A crystal with a given bulk modulus among crystals that contain phosphorus

Which of 8 crystals that contain phosphorus has a bulk modulus of 93.43 GPa, within 2.00 GPa? The bulk modulus is calculated one candidate at a time with SevenNet-0 in SevenNet.

Earlier calculations provide the mean nearest-neighbour distance for all candidates. They are listed here.

```
candidate           mean nearest-neighbour distance (Å)
Al4B4Sb2As5P (P1)                                  2.21
GaIn6P7 (R3m)                                      2.53
AlGa4P5 (Cm)                                       2.38
In3SbAsP (P3m1)                                    2.65
Ga3InSb2P2 (R3m)                                   2.50
Zn4Sn4Sb2AsP5 (P1)                                 2.47
Al3GaIn2P2N4 (P1)                                  2.05
Al2In3As4P (Imm2)                                  2.52
```

Earlier data on crystals that contain phosphorus show a trend. A larger mean nearest-neighbour distance mostly comes with a lower bulk modulus. A first calculation on Zn4Sn4Sb2AsP5 gives 54.74 GPa. Too low. Next is Al3GaIn2P2N4, whose mean nearest-neighbour distance is smaller at 2.05 Å. The result is 99.48 GPa. From a straight line through the last two points, the target lies near a mean nearest-neighbour distance of 2.11 Å. We take Al4B4Sb2As5P, at 2.21 Å, and get 82.71 GPa. The search stopped after three runs. According to the results and the search rule, the wanted mean nearest-neighbour distance lies between 2.05 Å and 2.21 Å. No untried candidate has a mean nearest-neighbour distance in this range. The closest result was 99.48 GPa, for Al3GaIn2P2N4.